Which of 10 crystals that contain sulfur has a band gap of 3.02 eV, within 0.07 eV? To find out, we calculate the band gap with PBE0@PBE in GPAW for one candidate after another. The structures used here are not relaxed with the same method. They were relaxed earlier with r2SCAN. For all candidates the mean atomic mass is already known. It is listed here.

```
candidate           mean atomic mass (u)
CdZnS2 (P-4m2)                     60.48
Ge2Sn6Te2Se5S (Pm)                 96.23
Li4Se3S (P3m1)                     37.09
Cd4Te2SeS (Pm)                    101.98
WSO6 (Cmmm)                        38.99
ZnCd3S4 (Cm)                       66.36
BeCd2SeS2 (Imm2)                   62.82
MgZn3Se3S (Pm)                     61.18
ZnS (zinc blende)                  48.72
KBiS2 (R-3m)                       78.05
```

Earlier results for crystals that contain sulfur show that those with a higher mean atomic mass mostly have a smaller band gap. This guides the choice of the next candidate.

We start with KBiS2. Its band gap is 2.77 eV. The value lies below the target. The next candidate, BeCd2SeS2, has a lower mean atomic mass of 62.82 u and yields 3.22 eV. A straight line through the two latest results meets the target at a mean atomic mass of about 69.59 u, so the next candidate is ZnCd3S4, at 66.36 u. It yields 3.03 eV. So this is the crystal that was looked for, and no further candidates need to be checked.